### Adjusting biaxial strain in the (100) plane to obtain a given band gap for SiGeSnSe6 (P2)

Aim: the biaxial strain in the (100) plane that brings the band gap of SiGeSnSe6 (P2) to 0.238 eV, within 0.005 eV. Method: PBEsol in VASP 6.6.1. The set of settings I can compute is fixed to -0.8, 0, +0.8 and +1.6 %, and no other setting can be checked.

Run 1 is at 0 %. It gives 0.315 eV.

This is too high. With only one run, I cannot tell which way to go, so I try -0.8 % next. It gives 0.333 eV.

The last step went the wrong way, so I go to +1.6 %, on the other side. It gives 0.238 eV.

This is close enough to 0.238 eV, so no further run is needed.